# Adjusting the minimum direct gap of SrCaO2 (P-6m2) by varying the strain along [1-100] under uniaxial stress

At which strain along [1-100] under uniaxial stress does the minimum direct gap of SrCaO2 (P-6m2) reach 5.64 eV, within 0.01 eV? This is answered by calculations with PBE0@PBE in GPAW. The structures used here had been relaxed beforehand with a different method, PBEsol. Within this protocol, a run can be made at each of -1, 0, +1 and +2 %, and at no setting outside this list.

At +1 %, the starting point, the calculation gives 5.67 eV. The result exceeds the target. With only one run the direction is unclear, so 0 % is tried as a second point and gives 5.72 eV. Assuming a straight-line dependence through the last two runs, the target would be met at about +1.6 %. At +2 %, the nearest available setting, the result is 5.62 eV. The target of 5.64 eV is bracketed by the neighbouring settings +1 % and +2 %, but it is reached by neither of them within the tolerance. The smaller deviation belongs to +2 %, with 5.62 eV. Drawing a straight line between the two results, the target would lie at about +1.6 %.

Each run mentioned above appears once in the table below, in the order of execution.

<table>
<tr><th>strain (%)</th><th>minimum direct gap (eV)</th></tr>
<tr><td>1</td><td>5.67</td></tr>
<tr><td>0</td><td>5.72</td></tr>
<tr><td>2</td><td>5.62</td></tr>
</table>